**Finding the shear strain between [001] and [110] that gives Li4Br3Cl (Pm-3m) its target minimum direct gap**

The question for Li4Br3Cl (Pm-3m) is at which shear strain between [001] and [110] its minimum direct gap reaches 5.094 eV, within 0.008 eV. We are answering it with PBE calculations in ABINIT. The available settings are 0, +1.12, +2.25 and +3.38 %, and nothing in between can be run.

First up is the run at 0 %, which gives 5.188 eV. A value that is too high from the very end of the range narrows things down to one side. Our next run therefore used +1.12 %, and it returned 5.153 eV.

A straight line through the last two runs reaches the target at about +3.0 %. The nearest setting we can use is +3.38 %, which gives 5.079 eV. The target lies between the results at +1.12 % and +3.38 %, so we went to +2.25 %, in between. It gives 5.117 eV. We have run out of settings to try. +2.25 % and +3.38 % sit next to each other and their results straddle 5.094 eV, but neither is close enough. The better of the two is +3.38 %, giving 5.079 eV. A linear estimate places the target near +2.9 %.